For WMo5 (P4/mmm) we set out to find the strain along [001] under uniaxial stress at which its mean nearest-neighbour distance reaches 2.7108 Å, within 0.0005 Å, by calculation with PBEsol in Quantum ESPRESSO 7.5. Only the settings -2.4, -1.6, -0.8 and 0 % were available for runs, and no values between them have been computed.

A first run at -1.6 % yielded 2.7040 Å. Since stretching a crystal usually moves its atoms apart, and the value found so far was too low, the search shifted to 0 %, where the result was 2.7106 Å. That is close enough to the target of 2.7108 Å, and no further runs were needed.